The task is to find the biaxial strain in the (001) plane at which GaInTeSe (Ima2) has a volume per atom of 29.297 Å³, within 0.040 Å³. Each trial is a MACE-MPA-0 calculation in MACE. Only the settings -0.75, 0, +0.75 and +1.5 % can be computed. Intermediate values are not available.

Starting at +1.5 %, the result is 30.041 Å³. It is known that stretching a crystal usually gives it more volume. With the present result too high, that points us towards 0 %, and the calculation there gives 29.520 Å³. A straight line through the last two runs reaches the target at about -0.64 %. The nearest available setting is -0.75 %, which gives 29.272 Å³. We are within the tolerance, so the search is complete.